# A target effective hole mass: choosing among crystals of space group Pm

Suppose we need an effective hole mass of 0.21 mₑ, within 0.03 mₑ, and have 11 crystals of space group Pm to choose from. Using PBE in GPAW 26.7.0, we calculate the effective hole mass of one candidate after another. From earlier calculations we already know the band gap for each candidate:

```
candidate,band gap (eV)
Mg3Zn5Se7S,1.61
ScIn2BN4,0.92
Si2GeSnO8,2.02
AlGaIn2N4,0.82
Zn8TeSe2S5,0.80
ZnAl6SnN8,2.24
AlGa2BAs4,0.49
Cd3HgSeS3,0.48
KCuTe2H2,0.94
Zn3CdTe3S,0.71
Zn2Cd2SeS3,0.89
```

Among crystals of space group Pm, a larger band gap mostly goes with a larger effective hole mass, according to earlier results. This helps us choose.

The calculation for Si2GeSnO8, the first candidate, gives 1.44 mₑ.

Too high. We pick a crystal with a smaller band gap, Cd3HgSeS3 (0.48 eV), and get 0.19 mₑ.

That is close enough to the target of 0.21 mₑ, so this crystal is the answer.